Looking through crystals of space group I2_12_12_1 that contain tin for a suitable shear modulus

This part looks for a crystal among 8 crystals of space group I2_12_12_1 that contain tin whose shear modulus is 17 GPa, with a tolerance of 1 GPa. Candidates are calculated one after the other with PET-MAD-S 1.6, using UPET 0.3.1.

From previous calculations, the formation energy is known for all of the candidates. These values are collected in the table.

```
candidate      formation energy (eV/atom)
ZnSnAsP                             -0.27
InAg5AuSn                           -0.02
ZnSnSbAs                            -0.16
Zn3Sn2PbAs5P                        -0.21
MgSnAsP                             -0.40
Zn3Sn2PbAs2P4                       -0.21
CdSnBiSb                            -0.03
CdSnAsP                             -0.19
```

Among crystals of space group I2_12_12_1 that contain tin, the shear modulus has mostly been found to decrease as the formation energy becomes higher in earlier results, so this helped decide which candidate to try next.

The search starts with Zn3Sn2PbAs5P, which gives 32 GPa. Since the result is above the target, a crystal with a higher formation energy is chosen next. This is CdSnBiSb, whose formation energy is -0.03 eV/atom, and it gives 17 GPa. With this value inside the tolerance, this crystal is the one that was looked for.